Screening crystals that contain magnesium for a target formation energy

Among 13 crystals that contain magnesium, we look for one whose formation energy lies within 0.100 eV/atom of −2.520 eV/atom. The calculations use MACE 0.3.16 at the MACE-MPA-0+D3(BJ) level, one candidate at a time.

The candidates and their mean nearest-neighbour distance, as found in earlier calculations, are as follows.

```
candidate            mean nearest-neighbour distance (Å)
MgZn2O3 (Cm)                                        1.98
Mg3ZnSiGeO8 (P3m1)                                  1.81
Mg3ZnO4 (C2/m)                                      2.10
CaMg2ZnCd2O6 (Cm)                                   2.04
Mg2TiGeO6 (R3)                                      1.91
MgHf2ZnO6 (R3)                                      2.04
Mg2Cd6Te3Se4S (Cm)                                  2.62
Mg3Be2O5 (Imm2)                                     1.77
MgZnCl4 (P2/m)                                      2.48
Sr2MgB2O6 (C2/m)                                    1.67
Mg3AsP (P-42m)                                      2.59
MgSiN2 (R-3m)                                       1.98
Li2MgTa2O7 (I4/mmm)                                 2.03
```

Earlier results for crystals that contain magnesium show that those with a larger mean nearest-neighbour distance mostly have a higher formation energy, and this guides the choice of the next candidate.

1. First, Li2MgTa2O7 is calculated, giving −2.728 eV/atom.
2. Since the value is too low, Mg3ZnO4 is tried next because of its larger mean nearest-neighbour distance of 2.10 Å. Its result is −2.605 eV/atom.

As this falls within the tolerance, the search ends with this crystal after two runs.